# Search over share of N replaced by S for a target lattice parameter a of Zr2HfTi3N6 (Cm)

I wanted to know at which share of N replaced by S the lattice parameter a of Zr2HfTi3N6 (Cm) reaches 13.520 Å, within 0.040 Å. I answered this with calculations using PBEsol in the unnamed plane-wave code. Calculations are possible at 0, 4.17, 8.33 and 16.67 % only, and at no other setting.

A first calculation at 8.33 % gives 13.741 Å.

That is too high, and one run does not show which way to go, so I made a second run at 0 %. It gives 13.543 Å.

That result lies close enough to the target of 13.520 Å, and the search stops after two runs.